Matching a set bulk modulus among crystals that contain hafnium

Target: a bulk modulus of 174.2 GPa, within 6.0 GPa, among 10 crystals that contain hafnium. Calculations run one candidate at a time, with vdW-DF-C09 in SIESTA.

From earlier calculations, volume per atom for each candidate is as follows.

```
candidate              volume per atom (Å³)
HfPtSi (half-Heusler)                18.538
HfTiPb2O6 (P4/mmm)                   13.076
ZrHfW2Mo2 (Imm2)                     17.968
HfO2 (I4_1/amd)                      13.925
HfS2 (CdI2 type)                     21.305
HfSeS (P-3m1)                        23.040
HfNF (half-Heusler)                  11.268
HfCd2 (cubic Laves)                  20.231
HfCdMoO6 (P312)                      12.561
YHfNi4 (F-43m)                       13.851
```

Among crystals that contain hafnium, a larger volume per atom has mostly gone with a lower bulk modulus in earlier results, so that guides which candidate to try. The search begins with HfS2, whose bulk modulus is 45.5 GPa. That is below the target, so the next candidate should have a smaller volume per atom: HfTiPb2O6, whose volume per atom is 13.076 Å³. It gives 185.3 GPa. A straight line through the last two results puts the target at a volume per atom of about 13.729 Å³. Of those left, YHfNi4 comes nearest (13.851 Å³) and gives 174.5 GPa. Found after three runs: this crystal is within the tolerance of the target value.